Which of the films with (010) faces that contain fluorine has the wanted surface energy

Here's a search through 11 films with (010) faces that contain fluorine for a surface energy of 0.33 J/m² (tolerance 0.03 J/m²). Each surface energy is a PBEsol calculation in GPAW, done one candidate at a time.

For each candidate, the mean nearest-neighbour distance is already available from earlier calculations:

| candidate | crystal structure | film | mean nearest-neighbour distance (Å) |
|---|---|---|---|
| CaF2(010) | Pnma | 3.6 Å | 2.224 |
| ZrSiN2F2(010) | Fdd2 | 4.9 Å | 1.745 |
| MgCoF4(010) | Cmmm | 6.6 Å | 1.954 |
| CdCoF4(010) | Cmmm | 6.9 Å | 2.067 |
| Na2CuF4(010) | P2_1/c | 13.8 Å | 2.013 |
| ScOF(010) | P2_1/c | 7.7 Å | 1.991 |
| CaHgF4(010) | Cmmm | 11.1 Å | 2.223 |
| FeNiF4(010) | Cmmm | 13.4 Å | 2.009 |
| BiF3(010) | Pnma | 3.6 Å | 2.179 |
| PbF2(010) | Pnma | 7.7 Å | 2.325 |
| MgFeF4(010) | Cmmm | 13.7 Å | 1.981 |

For films with (010) faces that contain fluorine, earlier results suggest that those with a larger mean nearest-neighbour distance mostly have a lower surface energy. That helps narrow down which candidate to try.

The first calculation is for CaHgF4(010). It gives 0.42 J/m². That's above the target. Next is CaF2(010), whose mean nearest-neighbour distance is larger at 2.224 Å, and it gives 0.32 J/m². It's within the tolerance, so this is the one. Total: two runs.